At which share of P replaced by As does the volume per atom of InP (zinc blende) reach 28.50 Å³, within 0.20 Å³? Calculations with PBE in GPAW 26.7.0 are used to answer this question. Calculations are available only at the following settings: 0, 25, 50, 75 and 100 %.

A first calculation at 0 % yields 26.28 Å³.

Since the first run already used an extreme setting and its result came out too low, there was no choice about the direction of the next step. That step was 25 %, with a result of 27.02 Å³.

A straight line through the previous two results meets the target at approximately 75 %. Running at the nearest available setting, 75 %, gives 28.62 Å³.

With this result inside the tolerance, the search is complete after three runs.